We want to find, among 12 crystals that contain oxygen, one with a band gap of 10.02 eV, give or take 0.30 eV. Candidates are calculated one after another with GLLB-SC in GPAW. The crystal structures were relaxed beforehand with HSE06.

We already have the mean atomic mass for all the candidates. It is given in the table below.

\begin{tabular}{lrr}
\hline
candidate & structure & mean atomic mass (u) \\
\hline
SnO2 & rutile & 50.24 \\
CaSnO3 & cubic perovskite & 41.36 \\
BeO & P4\_2/mnm & 12.51 \\
SiGeO4 & P2\_1 & 27.45 \\
HfTiO4 & I-4m2 & 48.39 \\
In2Ge2O7 & C2/m & 44.26 \\
SiO2 & P4\_12\_12 & 20.03 \\
SrCu2O2 & I4\_1/amd & 49.34 \\
GaAgO2 & R-3m & 52.40 \\
CaCu2O2 & I4\_1/amd & 39.83 \\
CaPb2O5 & C2/c & 66.81 \\
CaSiO3 & cubic perovskite & 23.23 \\
\hline
\end{tabular}

Earlier results for crystals that contain oxygen show that those with a higher mean atomic mass mostly have a smaller band gap, which guides the choice. We start with CaPb2O5, which gives 1.74 eV. The result is too low. Choosing a lower mean atomic mass, we take CaSiO3, whose mean atomic mass is 23.23 u, and get 7.35 eV. Too low, then, so we look for a lower mean atomic mass and pick BeO (12.51 u). The result is 11.02 eV. The last two results, taken on a straight line, reach the target at a mean atomic mass of approximately 15.43 u. The candidate closest to this value is SiO2 (20.03 u), for which the result is 10.02 eV. This crystal is the one sought, which ends the search after four runs.